Finding one of the crystals with the half-Heusler structure that contain antimony with the wanted shear modulus

We have been working through 10 crystals with the half-Heusler structure that contain antimony to find one with a shear modulus of 71 GPa, within 2 GPa, by calculating the shear modulus of each candidate in turn with PBE in CP2K 2026.2.

Previous calculations provide the mean nearest-neighbour distance for all candidates, which are summarised in the table that follows.

```
candidate  mean nearest-neighbour distance (Å)
SrCuSb                                  2.9645
ScPtSb                                  2.7742
LuNiSb                                  2.7259
MgCuSb                                  2.7355
TiCoSb                                  2.5609
TaFeSb                                  2.5844
MnPtSb                                  2.7181
TaRuSb                                  2.6887
TiNiSb                                  2.5856
MnIrSb                                  2.6642
```

Since earlier work on crystals with the half-Heusler structure that contain antimony found that a larger mean nearest-neighbour distance usually accompanies a lower shear modulus, the candidates were chosen with this in mind.

A first calculation, for SrCuSb, yielded a shear modulus of 11 GPa. With the value below the target, we moved to TaRuSb, whose mean nearest-neighbour distance of 2.6887 Å is smaller, and found 70 GPa. This is the crystal that was sought, so the search ended here after two runs.